We look for a maximum zone-centre phonon frequency without LO shift of 185 cm⁻¹, within 20 cm⁻¹, among 9 crystals that contain antimony. The candidates are calculated one after the other with PET-MAD-S 1.6+D3(BJ), run in UPET 0.3.1.

Before we begin, it helps to see what is known. Earlier calculations give the following volumes per atom for the candidates.

```
candidate  structure  volume per atom (Å³)
Sb2TeSe2         R3m                  28.9
AlGa4Sb5         R3m                  28.5
InSbTe2Se         Cm                  30.2
Li2BiSbO6         R3                  10.7
SbAsTe2S         R3m                  27.8
Al4SbAs3        Amm2                  24.1
In3SbAsP        Imm2                  29.1
CaAlSbO       P6_3mc                  21.0
Ga4SbAs2P         Cm                  23.2
```

For crystals that contain antimony, earlier results suggest a pattern. Where the volume per atom is larger, the maximum zone-centre phonon frequency without LO shift is mostly lower. We let this guide the search.

1. We begin with SbAsTe2S. Its maximum zone-centre phonon frequency without LO shift comes out as 217 cm⁻¹.
2. The value is above the target. We therefore choose AlGa4Sb5, which has a larger volume per atom of 28.5 Å³, and obtain 326 cm⁻¹.
3. The result for AlGa4Sb5 moved away from the target, against the rule of thumb. So the volume per atom is not all that matters. The search goes on. We are above the target, so the next crystal should have a larger volume per atom. InSbTe2Se fits, with 30.2 Å³, and gives 188 cm⁻¹.

This crystal meets the target of 185 cm⁻¹. The search took three runs.